## Reaching a target density in Bi4Te3 (C2/m) by varying the share of Bi replaced by As

The aim is to find the share of Bi replaced by As at which the density of Bi4Te3 (C2/m) reaches 7.372 g/cm³, within 0.100 g/cm³. Calculations with PBEsol in VASP 6.6.1 are used to answer this. Only the settings 0, 37.5, 62.5, 75 and 100 % were available for the runs.

The first run, at 37.5 %, gives 7.858 g/cm³. To learn which way the value moves, a second run is made at 0 %, since the result so far is too high. This run gives 8.557 g/cm³. A straight line through the last two runs reaches the target at about 64 %. The nearest available setting is 62.5 %, which gives 7.409 g/cm³. The value is close enough to the target, and the search ends after three runs.